At what pressure does the volume per atom of WN (WC type) reach 9.7 Å³, to within 0.1 Å³? We answer this with calculations using PET-MAD-S 1.6 in UPET 0.3.1. Runs are available at 0, 4, 8 and 16 GPa only, so the answer must be sought among these settings.

Starting at 0 GPa, the result is 10.1 Å³.

As the current value is too high and pressure lowers the volume per atom, the search moves to 8 GPa. This gives 9.9 Å³.

A straight line through the last two runs reaches the target at about 16.0 GPa. The nearest available setting is 16 GPa, which gives 9.7 Å³.

This lies within the tolerance, so we are finished after three runs.